For MgCdS2 (Cm), the share of S replaced by Te giving a lattice parameter b of 4.09 Å within 0.03 Å is located with r2SCAN0 calculations in the unnamed code. Calculations are available only at 0, 25, 50, 75 and 100 %.

Starting at 100 %, the result is 4.59 Å. The first run used an extreme setting and gave a value above the target, so only settings on one side remain. The next is 75 %, which gives 4.45 Å. A linear estimate from the last two runs puts the target at about 11 %. The nearest setting available is 0 %, which gives 4.07 Å. The target of 4.09 Å is thus met within tolerance, after three runs.